Adjustment of the minimum direct gap of In2Si2O7 (C2/m) through the biaxial strain in the (100) plane

The aim is to identify the biaxial strain in the (100) plane for which the minimum direct gap of In2Si2O7 (C2/m) equals 2.931 eV to within 0.020 eV. This is addressed by calculations with GPAW at the LDA level. The set of settings for which runs are possible is limited to -3, -1.5, 0, +1.5 and +3 %.

Starting at −1.5 %, the calculation yields 3.148 eV.

The result exceeds the target. The direction of change cannot be inferred from one run alone, so a second run is made at −3 %. It gives 3.172 eV.

As the previous change increased the deviation from the target, the next run is carried out at +1.5 % on the opposite side and gives 2.930 eV.

The result therefore agrees with the target of 2.931 eV within the tolerance, so no further runs were made. In total, three runs were required.